For Au2Bi (cubic Laves), the pressure is varied until the linear thermal expansion coefficient at 300 K reaches 12.5 ×10⁻⁶/K within 0.3 ×10⁻⁶/K. All runs use PBEsol in VASP. The set of permitted settings is limited to 0, 2, 4 and 6 GPa.

The first run, at 0 GPa, gives 17.1 ×10⁻⁶/K. With the first run at an end of the range and its value too high, only one direction is left to explore. The workflow continues with 4 GPa: 13.3 ×10⁻⁶/K. The last step was in the right direction but short of the target. The run at 6 GPa yields 12.0 ×10⁻⁶/K. Between 4 GPa and 6 GPa the result passes the target of 12.5 ×10⁻⁶/K, but both values stay outside the tolerance and no further setting is available. The best result is 12.0 ×10⁻⁶/K, at 6 GPa. A straight line through the two results reaches the target at about 5.2 GPa.